## Pressure needed for a target isotopically pure lattice thermal conductivity at 300 K of Be2C (antifluorite)

Which pressure brings the isotopically pure lattice thermal conductivity at 300 K of Be2C (antifluorite) to 121.5 W/(m K), within 3.0 W/(m K)? Calculations with PET-OMAD-S, done in UPET, settle this. The choice of setting is limited to 0, 5, 10, 15 and 20 GPa.

Start at 0 GPa. The run gives 107.4 W/(m K). The first run used a setting at one end of the range. Its value was too low. Only settings on one side remain. The next run uses 10 GPa. It gives 138.1 W/(m K).

Drawing a straight line through the last two results points to about 4.6 GPa. The next run is at 5 GPa, the nearest possible. It gives 122.3 W/(m K). This is within the tolerance. The search ends.